The task is to find which of 12 crystals of four elements has a minimum direct gap of 3.894 eV, within 0.040 eV. Single-candidate runs with r2SCAN in GPAW 26.7.0 are used. All structures had been relaxed with PBE+D3(BJ) before these calculations. The mean atomic mass of each candidate is already known:

```
candidate           mean atomic mass (u)
Mo2Te2SeS (P3m1)                      93
AuBiAsCl (R3m)                       129
W3MoSeS7 (P3m1)                       79
Ga2In2TeSe3 (P3m1)                    92
AgAsNF (R3m)                          54
PtSnSe2S2 (P3m1)                      89
ScVAs2Br2 (Pm)                        68
Ga6TeSe3S2 (P321)                     71
WMoSe2S2 (P3m1)                       84
Ga2In2Se3S (P3m1)                     80
LiYNCl (R3m)                          36
WMo3TeS7 (P3m1)                       69
```

Among crystals of four elements, a higher mean atomic mass mostly goes with a smaller minimum direct gap, according to earlier results. The choice of the next candidate follows this trend. Mo2Te2SeS is taken first. Result: 1.136 eV. Since the result falls short of the target, the search turns to LiYNCl, whose mean atomic mass is lower, at 36 u. Its result is 3.902 eV. This is within the tolerance of the target, so this crystal is the one sought.